## Finding a crystal with a given mean nearest-neighbour distance among crystals that contain hafnium

Using PBE+D3(BJ) in VASP, I calculate the mean nearest-neighbour distance of 13 crystals that contain hafnium one at a time until one reaches 2.407 Å within 0.010 Å.

I start from the known mean atomic mass of the candidates, listed here.

\begin{tabular}{lrr}
\hline
candidate & structure & mean atomic mass (u) \\
\hline
HfPtSe2S2 & P2/m & 99.3 \\
Hf3V2Te2Se8 & P3m1 & 101.6 \\
HfTaSn2S8 & P2/m & 71.1 \\
ZrHf3Te4Se3S & Cm & 117.2 \\
ZrHfSeS3 & P3m1 & 74.1 \\
ZrHfTe2Se2 & P2/m & 113.8 \\
HfTaSe4 & P-6m2 & 112.6 \\
Hf3Se5S & P3m1 & 106.9 \\
Hf3Se2S4 & P3m1 & 91.3 \\
HfVSe2S2 & P-3m1 & 75.2 \\
ZrHf3Te4Se4 & Cm & 121.1 \\
Hf2Ti2Br3N4Cl & Pm & 65.3 \\
HfPt2TeS5 & Cm & 95.2 \\
\hline
\end{tabular}

In earlier results for crystals that contain hafnium, the mean nearest-neighbour distance was mostly larger when the mean atomic mass was higher. This guides the search.

My first run is for ZrHfTe2Se2, and the result is 2.741 Å. That is too high, so I take a crystal with a lower mean atomic mass next: HfTaSn2S8, whose mean atomic mass is 71.1 u. It gives 2.511 Å. The result is above the target. Next is Hf2Ti2Br3N4Cl, with a lower mean atomic mass of 65.3 u, which gives 2.225 Å. I did not find a suitable crystal. Based on the results and the guiding rule, the target of 2.407 Å calls for a mean atomic mass between 65.3 u and 71.1 u, and the candidates not yet computed all lie outside that range. Over three runs, the closest result was for HfTaSn2S8, with 2.511 Å.